Finding the pressure at which Ga6Se7 (P2_1/m) attains a chosen lattice parameter a

The aim here is to find at which pressure the lattice parameter a of Ga6Se7 (P2_1/m) comes to 8.5497 Å, within 0.0200 Å. I answer this with LDA calculations in CP2K. Calculations can be carried out only at the following settings: 0, 2, 4 and 8 GPa.

The initial calculation at 0 GPa resulted in 8.7251 Å. The value obtained so far was too high. Since pressure usually shortens the lattice parameters, I chose 2 GPa as the next setting, which gave 8.6351 Å. A linear estimate from the last two runs places the target near 3.9 GPa. I therefore ran at 4 GPa, the closest setting available, and obtained 8.5570 Å. This is close enough to 8.5497 Å to fall within the tolerance, so no further runs were needed.